**Which of the crystals of space group Pm reaches a target minimum direct gap**

We search among 15 crystals of space group Pm for one with a minimum direct gap of 0.9 eV within 0.1 eV, computing one candidate at a time with r2SCAN+rVV10 in VASP. The structures come from a prior relaxation with rev-vdW-DF2. Each candidate comes with a known mean atomic mass, as listed here:

| candidate | mean atomic mass (u) |
|---|---|
| GeSnPb2S4 | 92 |
| Pb4TeSe2S | 143 |
| Ge8Se7S | 73 |
| WMo3Te6Se2 | 116 |
| Ge2BiSb3Te8 | 124 |
| Al3B5N8 | 15 |
| SnPb3Te2Se2 | 144 |
| MgCdSn2O4 | 55 |
| WMoO6 | 47 |
| CdSnO2 | 66 |
| Mo4Te5SeS2 | 97 |
| GeBiSbTe4 | 131 |
| Ge2Bi3SbTe8 | 137 |
| Cr3WO12 | 33 |
| PtSnSe3S | 97 |

Among crystals of space group Pm, a higher mean atomic mass has mostly gone together with a smaller minimum direct gap in earlier results, and the search makes use of this.

1. We begin with Al3B5N8 and find 2.6 eV.
2. The result lies above the target. We move to a higher mean atomic mass and choose WMo3Te6Se2 (116 u), which yields 0.9 eV.

With its value inside the tolerance around the target of 0.9 eV, this crystal completes the search after two runs.